## Finding a crystal with a set elastic constant C44 among crystals of space group P3m1 that contain germanium

Which of 14 crystals of space group P3m1 that contain germanium has an elastic constant C44 of 47.25 GPa, within 2.00 GPa? The elastic constant C44 is calculated with PET-OMat-S in UPET 0.3.1, one candidate at a time. Earlier calculations give the following mean nearest-neighbour distances for the candidates.

| candidate | mean nearest-neighbour distance (Å) |
|---|---|
| Mg4SiGeO8 | 1.82 |
| Ge3Pb | 2.60 |
| Co3Ni5Si2Ge2 | 2.34 |
| Ge7Pb | 2.54 |
| Pt2Ir2SiGe | 2.48 |
| TaSi2Ge2C | 2.19 |
| NbGe2B | 2.30 |
| Ge2SnPb | 2.73 |
| AlGeP | 2.39 |
| Ni3Pt2Si3Ge2 | 2.40 |
| TaGeC2 | 2.04 |
| Co2Pt2SiGe | 2.38 |
| Cu7SiGe | 2.47 |
| Ge4SnC | 2.29 |

Among crystals of space group P3m1 that contain germanium, a larger mean nearest-neighbour distance has mostly gone with a lower elastic constant C44 in earlier results, and the search uses this. We start with Cu7SiGe and obtain 22.51 GPa. The value falls short of the target, so the next candidate has a smaller mean nearest-neighbour distance. Ge4SnC, at 2.29 Å, gives 28.85 GPa. The result is below the target. We move to a smaller mean nearest-neighbour distance and take TaGeC2 (2.04 Å), which gives 48.35 GPa. This crystal is the one sought, and the search ends here.